Locating the biaxial strain in the (001) plane at which ZrZnTl2S4 (C2/m) reached the desired density

In this section, the biaxial strain in the (001) plane was sought at which the density of ZrZnTl2S4 (C2/m) reached 6.13 g/cm³ to within 0.01 g/cm³. The runs were made with PET-MAD-S 1.6 in UPET 0.3.1. Calculations could be performed at 0, +1, +2 and +3 %, and at these settings alone.

The first run, at 0 %, gave 6.17 g/cm³.

The current result was too high. As stretching a crystal usually lowers its density, the setting was moved to +1 %, where the value came out at 6.11 g/cm³. 0 % and +1 % were neighbouring settings, and the target of 6.13 g/cm³ lay between their results, yet neither came within the tolerance. The closer was +1 %, with 6.11 g/cm³. A straight line between the two results reached the target at about +0.7 %.